## Finding the share of Se replaced by Te that gives Ge2SeS (Pmc2_1) a desired lattice parameter b

Calculations with rev-vdW-DF2 in VASP 6.6.1 are used to determine the share of Se replaced by Te at which Ge2SeS (Pmc2_1) reaches a lattice parameter b of 4.469 Å, allowing a deviation of 0.002 Å. Calculations are available only at 0, 25, 50, 75 and 100 %, so the answer can be given only in terms of these settings.

A first calculation at 50 % gives a value of 4.454 Å.

The result falls short of the target, and because one run gives no indication of direction, a second run at 25 % is needed. It returns 4.400 Å.

The last step went the wrong way, so the next run is made on the other side, at 75 %, giving 4.468 Å.

No further calculation is required, as this result already lies within the tolerance.

The table below summarises these runs, each listed in its place in the sequence of the work.

| share replaced (%) | b (Å) |
|---|---|
| 50 | 4.454 |
| 25 | 4.400 |
| 75 | 4.468 |